At which pressure does the density of CsLuC2O6 (C2/c) reach 5.43 g/cm³, within 0.09 g/cm³? Calculations with SevenNet-0 in SevenNet answer this. Calculations are available only at the following settings: 0, 5, 10 and 20 GPa.

We start at 0 GPa and obtain 4.43 g/cm³.
The value so far is too low. Since pressure raises the density, the next run moves to 10 GPa, which gives 5.75 g/cm³.
With the target between the values at 0 GPa and 10 GPa, the setting 5 GPa is tried. It yields 5.42 g/cm³.
The result is close enough to the target of 5.43 g/cm³, and the search stops here.